Search among crystals of three elements for a target longitudinal speed of sound

Among 11 crystals of three elements, a longitudinal speed of sound of 3.271 km/s, within 0.100 km/s, is sought. Each candidate is calculated in turn with PBEsol in VASP 6.6.1. The following table gives the known mean atomic mass of each candidate.

| candidate | structure | mean atomic mass (u) |
|---|---|---|
| Na4H3Cl | Pm-3m | 16.3 |
| ScAlPd2 | Heusler | 71.2 |
| BaMgO2 | P4/mmm | 48.4 |
| CsGeBr3 | cubic perovskite | 89.1 |
| In2BiAs | I-42d | 128.4 |
| NiCuRu | I4mm | 74.4 |
| ScH2F | P4/mmm | 16.5 |
| ZrCuPb2 | P4/nmm | 142.3 |
| RbLiI2 | P4/mmm | 86.6 |
| Ca2MgTe3 | P-3m1 | 81.2 |
| TaVN | P4/nmm | 82.0 |

Within crystals of three elements, earlier results show mean atomic mass and longitudinal speed of sound mostly moving in opposite directions, a higher mean atomic mass with a lower longitudinal speed of sound. This guides the search.

1. Starting with Ca2MgTe3 gives a longitudinal speed of sound of 4.115 km/s.
2. Too high. Next is a crystal with a higher mean atomic mass: CsGeBr3, at 89.1 u. It gives 3.196 km/s.

This meets the target within the tolerance, so the search ends here with this crystal.